Runs with PBE in ABINIT determine at which biaxial strain in the (0001) plane the in-plane stress of Sc2Te2Se (P-6m2) comes to −1.4 GPa, within 0.3 GPa. The settings open to calculation are -2, -1, +1 and +2 %, and no others.

Starting at −2 % gives −2.9 GPa. The value so far is too low. Since more stretching needs more tensile stress, the next run uses −1 %, which gives −1.4 GPa. The result is within the tolerance, and the search stops.